Question: which of 16 crystals of space group R3m has a minimum direct gap of 2.030 eV, within 0.100 eV? The minimum direct gap is calculated for one candidate at a time with optB88-vdW in CP2K 2026.2. Candidates and their mean nearest-neighbour distance from prior calculations:

| candidate | mean nearest-neighbour distance (Å) |
|---|---|
| Cd2Pb2TeS3 | 2.737 |
| PbIBr | 3.168 |
| Al2O3 | 1.878 |
| SiC3 | 1.657 |
| MgGaInO4 | 2.014 |
| GeSiC2 | 1.914 |
| MoTe2 | 2.771 |
| MoSe2 | 2.565 |
| ScZnAsSe | 2.527 |
| Cd3PbS4 | 2.611 |
| MoS2 | 2.433 |
| ZrTiGe2O6 | 1.963 |
| YAgI2F2 | 2.534 |
| GaInSeS | 2.542 |
| Al2SbAs | 2.543 |
| LiYI2F2 | 2.469 |

For crystals of space group R3m, mean nearest-neighbour distance and minimum direct gap have mostly moved in opposite directions in earlier results: a larger mean nearest-neighbour distance, a smaller minimum direct gap. Candidates are picked accordingly. Starting with Al2SbAs, the minimum direct gap comes out as 0.449 eV. Being below the target, this result points to a crystal with a smaller mean nearest-neighbour distance. MgGaInO4, whose mean nearest-neighbour distance is 2.014 Å, gives 1.966 eV. This crystal meets the target within tolerance, found after two runs. End of search.